Setting the mean nearest-neighbour distance of Sb4Te3Se3 (C2/m) by means of the biaxial strain in the (001) plane

I searched for the biaxial strain in the (001) plane at which the calculated mean nearest-neighbour distance of Sb4Te3Se3 (C2/m) equals 2.881 Å within 0.002 Å. All runs used PBEsol in VASP. Only a fixed set of settings could be run, namely -2, -1, 0, +1 and +2 %.

A first run at 0 % resulted in 2.871 Å. It is known that stretching a crystal usually moves its atoms apart. Because the current value was too low, this pointed to +2 % as the next setting, and the run there gave 2.889 Å. According to a linear estimate, the target lies at about +1.1 %. The run at +1 %, as close to this as the settings allow, gave 2.880 Å. Since this value lies within the tolerance, no further runs were needed, and the search took three runs in total.